On the biaxial strain in the (0001) plane required for a prescribed density of Zn3AlInO6 (R3m)

At which biaxial strain in the (0001) plane does the density of Zn3AlInO6 (R3m) come to 5.558 g/cm³, within 0.010 g/cm³? This is determined from PBE calculations carried out in VASP 6.6.1. Runs can be performed at -2, -1, 0, +1 and +2 % and at no other settings.

The search begins at 0 %, where the value is 5.489 g/cm³. The current value is too low. It is known that stretching a crystal usually lowers its density. The search therefore moves to −2 %, which yields 5.621 g/cm³. The straight line through the two most recent results meets the target at roughly −1.0 %. At −1 %, the nearest setting that can be used, the calculation gives 5.554 g/cm³. Since this is within the tolerance, the search terminates here, having required three runs.